Finding the share of Sr replaced by Ca that gives SrO (rock salt) a chosen volume per atom

We want the volume per atom of SrO (rock salt) to come to 14.53 Å³, give or take 0.20 Å³, by changing the share of Sr replaced by Ca. Each run is a calculation with PBEsol in VASP. Only the following settings are available for runs: 0, 25, 50, 75 and 100 %.

A first calculation at 25 % yields 16.17 Å³.
The value is above the target. With only one run we do not yet know the direction, so we try 75 % and obtain 14.54 Å³.
Since this is within the tolerance, the search is finished after two runs.